The question addressed here is which biaxial strain in the (001) plane gives SiSn3O8 (C2/m) an in-plane stress of 3.361 GPa, with a tolerance of 0.400 GPa. The answer is obtained from rigid-ion Morse calculations in LAMMPS. The set of admissible settings is restricted to -1, -0.5, +0.5 and +1 %.

Starting at -1 %, the value obtained is -3.746 GPa.

With the value too low, the relation that more stretching needs more tensile stress determines the side on which to continue. The run at +0.5 % returns 1.776 GPa.

A straight line through the last two runs reaches the target at about +0.93 %. The nearest available setting is +1 %, which gives 3.475 GPa.

This is sufficiently close to 3.361 GPa, and the search concludes at this point.